Question: at which strain along [1-100] under uniaxial stress does the minimum direct gap of WMoSe2S2 (P-6m2) reach 1.15 eV, within 0.01 eV? We answer this with optB88-vdW calculations in Quantum ESPRESSO. All calculations start from structures relaxed with PBE+D3(BJ). Runs can be done at -2, -1, 0, +1 and +2 % and nowhere else. Any answer has to come from one of these settings.

Starting point: 0 %. This gives 1.17 eV. The value is above the target. To find the direction, a second run is made at +2 %. The result is 1.06 eV. The runs at 0 % and +2 % lie on either side of the target. A run at +1 %, between them, gives 1.11 eV. The search ends without a match. The target, 1.15 eV, falls between the results for the neighbouring settings 0 % and +1 %. Both miss it by more than the tolerance. 0 % comes closest, at 1.17 eV. Interpolating linearly gives about +0.3 %.